Question: at which share of Sn replaced by Si does the lattice parameter b of Ge11Sn5 (Pm) reach 4.102 Å, within 0.010 Å? Calculations with PBEsol in VASP answer it. The set of possible settings is fixed. It consists of 0, 40, 60, 80 and 100 %.

At 0 %, the first run gives 4.204 Å. The first run used a setting at one end of the range. Its result was too high. Only settings on one side remain. The next run uses 40 % and gives 4.102 Å. That meets the tolerance, and the search stops after two runs.